Search among crystals that contain silicon for a chosen electronic permittivity

This entry searches 10 crystals that contain silicon for an electronic permittivity of 3.9, within 0.5. Each candidate is calculated in turn with PBE in Quantum ESPRESSO. Structures were relaxed beforehand with PBEsol.

Earlier calculations give the band gap of each candidate. They are listed below.

```
candidate              band gap (eV)
HfPtSi (half-Heusler)           1.32
SiO2 (P6_322)                   5.52
TiSiO4 (F-43m)                  4.14
Si3N4 (I-43d)                   4.11
Si3GeC4 (P3m1)                  1.99
SnSiO4 (F-43m)                  3.00
SiO2 (fluorite)                 2.08
SiO2 (P3_221)                   5.85
TiPtSi (half-Heusler)           0.90
SiGeO4 (I-4m2)                  3.48
```

Earlier data on crystals that contain silicon link the band gap to the electronic permittivity. A larger band gap there mostly means a lower electronic permittivity. This directs the search.

Starting with SiO2 (P3_221) gives 2.5. The value falls short. Moving to a smaller band gap, the next candidate is SiO2 (P6_322) (5.52 eV). It gives 2.2. SiO2 (P6_322) did not behave as the rule of thumb expects. Its result went further from the target. So the band gap alone does not decide. Since the value is too low, the search moves to a smaller band gap. The next candidate is TiSiO4, with 4.14 eV. It gives 2.6. Below the target. The search turns to SiGeO4, whose band gap is 3.48 eV, a smaller value. Its result is 3.6. This crystal is the one sought. The search ends.